Which biaxial strain in the (010) plane gives SrCaTi2O6 (Cmcm) a density of 4.627 g/cm³, to a tolerance of 0.006 g/cm³? Runs with PBEsol in VASP settle the question. Runs can be performed only at -2.25, -1.5, -0.75 and 0 %.

At -2.25 %, the starting point, the result is 4.748 g/cm³. The last value was too high, and stretching a crystal usually lowers its density. Accordingly, -1.5 % is tried next and yields 4.709 g/cm³. Drawing a straight line through the two latest results gives roughly +0.08 %. The run is made at 0 %, the nearest available, and returns 4.630 g/cm³. That result lies within the tolerance, and the search is complete.